Minimum direct gap target across crystals that contain silicon

This search looks for a crystal among 11 crystals that contain silicon whose minimum direct gap comes to 1.119 eV, to within 0.200 eV. Each is calculated in turn with r2SCAN in VASP.

The table lists the known mean atomic mass of each candidate.

```
candidate              mean atomic mass (u)
ZnSi2SnO6 (C2/c)                         34
Rb3SiH7 (P4/mbm)                         27
SiCO4 (I4_1md)                           17
ZrSiO4 (Cmmm)                            31
Si3GeO8 (P312)                           24
SiGeO4 (Fmmm)                            27
SiO2 (P6_3/mmc)                          20
MgSiSbAs (I2_12_12_1)                    62
SiC7 (P3m1)                              14
Si2GeSnO8 (Imm2)                         31
SiC (C2/m)                               20
```

Among crystals that contain silicon, earlier results link a higher mean atomic mass to a smaller minimum direct gap in most cases. The search uses this to pick the next candidate. Rb3SiH7 is run first and gives 3.554 eV. Result too high. Next candidate ZnSi2SnO6, mean atomic mass 34 u, higher than before. Result 3.680 eV. ZnSi2SnO6 moves away from the target despite its mean atomic mass. The rule of thumb is only rough. Result too high. Next candidate MgSiSbAs, mean atomic mass 62 u, higher than before. Result 1.006 eV. This crystal is the one the search was looking for.